This section searches for the thickness of a film with (11-20) faces that gives ZrTaCN (P3m1) a density of states near the Fermi level of 0.483 states/eV per atom, with a tolerance of 0.007 states/eV per atom. All runs use PBE, as implemented in Quantum ESPRESSO 7.5. Calculations are available only at 4.7, 6.3, 7.9 and 9.4 Å.

The first run, at 4.7 Å, gives 0.710 states/eV per atom. With the extreme setting already giving too high a value, only settings in one direction are left to test. Next is 7.9 Å, with a result of 0.462 states/eV per atom. Since the results at 4.7 Å and 7.9 Å bracket the target, a run at 6.3 Å follows. It gives 0.480 states/eV per atom. This run is within the tolerance, and the search concludes after three runs.